For GePb4C3 (P-4m2), the pressure is to be found at which the mean nearest-neighbour distance equals 2.38 Å to within 0.01 Å. The question is answered by calculations with PBE, using the unnamed plane-wave code. No settings other than 0, 2, 4 and 6 GPa were considered in the calculations.

First, a run at 0 GPa is performed, giving 2.40 Å. The next run used 4 GPa, which gave 2.36 Å. This setting was chosen on the side indicated by physics, since pressure usually brings the atoms closer together and the preceding value was too high.

The target is estimated at about 2.0 GPa by a straight line through the two latest runs. The nearest setting that can be used is 2 GPa, and it gives 2.38 Å. This value lies within the tolerance, so the search was concluded after three runs.